Which of 10 crystals that contain antimony has a density of 7.01 g/cm³, within 0.07 g/cm³? We calculate the density for one candidate at a time, with SCAN in GPAW.

For guidance, the table gives the mean atomic mass of every candidate, already known.

| candidate | structure | mean atomic mass (u) |
|---|---|---|
| InAlSb2 | P3m1 | 96.3 |
| YSb | rock salt | 105.3 |
| SnSb | rock salt | 120.2 |
| In3SbAsP | P3m1 | 95.4 |
| Mg2Cu2SnSb | P-4m2 | 69.4 |
| AlSb | zinc blende | 74.4 |
| In2SbP | P-4m2 | 95.6 |
| In2SbAs | P-4m2 | 106.6 |
| NaSrSb | half-Heusler | 77.5 |
| YMg2SbC | P4/mmm | 54.3 |

The choice is guided by earlier results for crystals that contain antimony: there, a higher mean atomic mass mostly means a higher density.

NaSrSb comes first and gives 3.49 g/cm³.

Too low. We move to a higher mean atomic mass and take SnSb (120.2 u), which gives 7.00 g/cm³.

This crystal fits the target within tolerance, so the search stops here.